Calculations with PBEsol in the unnamed code determine which biaxial strain in the (0001) plane brings the volume per atom of Ga3AlN4 (P3m1) to 11.500 Å³, within 0.030 Å³. Runs are possible only at the following settings: 0, +1, +2 and +3 %.

Run 1 is made at 0 %. Result: 11.148 Å³. With the result too low, the search turns to the side indicated by physics: stretching a crystal usually gives it more volume. Accordingly, +1 % is run next and returns 11.315 Å³.

A straight line through the last two runs reaches the target at about +2.1 %. The nearest available setting is +2 %, which gives 11.482 Å³. The value is within the tolerance. The search ends.